Here we search for the pressure that gives Mg2Ge (antifluorite) a maximum zone-centre phonon frequency without LO shift of 270.6 cm⁻¹, with a tolerance of 1.0 cm⁻¹, by running PBEsol calculations in Quantum ESPRESSO. Runs are available at 0, 1.5, 3 and 4.5 GPa and at no other settings.

The first run, at 0 GPa, gives 253.1 cm⁻¹.

The value from the first run, made at the end of the range, is too low. The remaining settings all lie on one side, so 1.5 GPa comes next. It yields 262.3 cm⁻¹.

The straight line through our last two points crosses the target near 2.9 GPa. Running at 3 GPa, the closest setting, gives 270.8 cm⁻¹.

This lies within the tolerance, so we are done.